Finding the share of Al replaced by In that gives Al4Sb3As (P-43m) the desired mean nearest-neighbour distance

At which share of Al replaced by In does the mean nearest-neighbour distance of Al4Sb3As (P-43m) come to 2.626 Å, within 0.005 Å? The question was answered with PBEsol calculations carried out in VASP. Runs are available at 0, 25, 50, 75 and 100 % and at no other settings, which means the setting in question can only be one of these.

A first calculation at 100 % yields 2.731 Å.

With the first run placed at an extreme setting and its result too high, the remaining choices all lay on one side of it. The search therefore continued with 50 %, and the result there was 2.616 Å.

The runs at 50 % and 100 % fall on either side of the target, and a run at 75 %, between them, gives 2.640 Å.

Here the search stops short of success: the target 2.626 Å lies between the results for 50 % and 75 %, with no setting in between, and neither result is within the tolerance. The closer one is 50 %, at 2.616 Å, and linear interpolation suggests about 60 %.